At which biaxial strain in the (001) plane does the mean nearest-neighbour distance of Y3Sc4N7 (C2/m) reach 2.2844 Å, within 0.0030 Å? I answer this with PBE calculations in VASP. I can run calculations only at the following settings: -3.6, -2.4, -1.2 and 0 %.

At 0 %, the result is 2.2977 Å. So far the result is too high. Because stretching a crystal usually moves its atoms apart, the next run used -2.4 %. It gives 2.2640 Å. A linear estimate from the two latest runs gives about -0.9 %. The closest setting I can use is -1.2 %. It gives 2.2830 Å. This result lies within the tolerance of the target, and I stop after three runs.